**Search over pressure for a wanted density of InPd (CsCl type)**

This search looked for the pressure that brought the density of InPd (CsCl type) to 11.322 g/cm³, with a tolerance of 0.030 g/cm³, using PBEsol in VASP 6.6.1. Only the settings 0, 3, 6 and 9 GPa were available for the runs.

The search began at 3 GPa, which gave 10.942 g/cm³.

At this point the result was too low. It is known that pressure raises the density. The search therefore moved to 6 GPa, which gave 11.146 g/cm³.

The last two runs, joined by a straight line, pointed to about 8.6 GPa. At 9 GPa, the closest available setting, the result was 11.335 g/cm³.

The result lay close enough to the target of 11.322 g/cm³, so the search stopped here.